At which strain along [001] under uniaxial stress does the band gap of GaAlN2 (P4/mmm) reach 1.23 eV? A deviation of 0.01 eV is allowed. The runs use LDA in Quantum ESPRESSO 7.5. The settings at which a calculation may be performed are restricted to -3, -2, -1 and 0 %.

The search begins at 0 %. There the value is 1.15 eV. An end setting was tried first, and the value was too low. The remaining settings all lie on one side of it. Next comes −1 %, which gives 1.18 eV.

A linear estimate from the last two runs points to about −2.7 %. The run at −3 % is the nearest possible. Its value is 1.29 eV. Draw a straight line through the last two results. It meets the target near −1.9 %. The closest setting is −2 %, which gives 1.23 eV. The target is 1.23 eV, and this is within the tolerance. We stop here.